The objective was a shear modulus of 36.4 GPa, within 7.0 GPa, from one of 9 crystals of space group Pm-3m. Candidates were calculated one after another in VASP with LDA. Previously calculated formation energies of the candidates are listed below.

```json
[
  {"candidate": "Y3InN4", "formation energy (eV/atom)": -1.5512},
  {"candidate": "NaLi3H4", "formation energy (eV/atom)": -0.4279},
  {"candidate": "LaSc3B", "formation energy (eV/atom)": -0.0097},
  {"candidate": "Hf3TaC4", "formation energy (eV/atom)": -0.9748},
  {"candidate": "Hf4CN3", "formation energy (eV/atom)": -1.9623},
  {"candidate": "YAg3C", "formation energy (eV/atom)": 0.5096},
  {"candidate": "RhRu3N", "formation energy (eV/atom)": 0.1567},
  {"candidate": "Fe4N", "formation energy (eV/atom)": -0.2111},
  {"candidate": "Ti3NiSi8", "formation energy (eV/atom)": -0.1906}
]
```

The choice was guided by earlier results for crystals of space group Pm-3m, among which a higher formation energy mostly went with a lower shear modulus.

A first calculation for Y3InN4 returned 120.8 GPa.

With the result too high, the search moved to a higher formation energy: NaLi3H4 (-0.4279 eV/atom), which gave 36.7 GPa.

This crystal satisfied the criterion, and the search was closed.